Among 9 crystals of space group R3m that contain selenium, we looked for a crystal with a lattice parameter a of 4.579 Å, within 0.020 Å. Each candidate was calculated separately with PBE+D3 in SIESTA.

For all candidates, the mean atomic mass was available in advance, as listed in the following table.

```
candidate  mean atomic mass (u)
Hg2TeSe                     152
Cd5Te4Se                    115
Hg5Te4Se                    159
MgZn4Se5                     68
Sb2TeSeS                     96
Mg5Te4Se                     71
Zn5Te4Se                     92
MgHgTeSe                    108
InSe                         97
```

We used a trend seen in earlier results for crystals of space group R3m that contain selenium: a higher mean atomic mass mostly went with a larger lattice parameter a.

First, MgHgTeSe was calculated, giving a lattice parameter a of 4.436 Å.

The result was below the target, and we moved to a higher mean atomic mass with Cd5Te4Se (115 u), which gave 4.569 Å.

This was the crystal we had been looking for, and the search ended there.